### Locating a wanted minimum direct gap among crystals of four elements

The task is to find which of 11 crystals of four elements has a minimum direct gap of 0.317 eV, to within 0.050 eV. Calculations with PBE+D4 in CP2K give the minimum direct gap of one candidate at a time. The following table reports the formation energy of each candidate as known from earlier calculations.

```
candidate	formation energy (eV/atom)
AlGaSbAs (R3m)	-0.183
Al4As2PN (I-4)	-0.639
Al2InSb2As (P3m1)	-0.149
AlBBiAs (P3m1)	0.229
AlGa3As2P2 (Cm)	-0.411
AlBSbAs (P3m1)	0.085
Cs2Rb2BrCl3 (P4mm)	-2.032
Cu2BiSbO4 (P2_1/m)	-0.679
Zn2CdSe2S (I-4m2)	-0.713
Cu2BiSbS4 (P2_1/m)	-0.351
Al2GaInN4 (Pm)	-0.891
```

Among crystals of four elements, a higher formation energy mostly goes with a smaller minimum direct gap, as earlier results show. The search uses this to pick candidates.

1. For the first candidate, Al2GaInN4, the calculation gives 1.686 eV.
2. Since the value is too high, the search moves to AlGaSbAs, whose formation energy is higher at -0.183 eV/atom. Its result is 0.404 eV.
3. The last two results, joined by a straight line, reach the target at a formation energy of about -0.135 eV/atom. Next comes Al2InSb2As, the closest left at -0.149 eV/atom, which gives 0.321 eV.

This meets the target of 0.317 eV, so this crystal is the one sought.